For VRu (CsCl type), find the shear strain between [001] and [110] at which the mean nearest-neighbour distance comes to 2.57 Å within 0.01 Å. Each run is a calculation with r2SCAN in VASP 6.6.1. The setting must be one of 0, +1.8, +3.6 and +5.4 %, as no other runs are possible.

Starting at 0 %, the result is 2.59 Å. At the outermost setting the value was already too high. The remaining settings therefore all lie on one side, and +1.8 % comes next, giving 2.57 Å. Since this lies within the tolerance of the target value, no further runs are needed.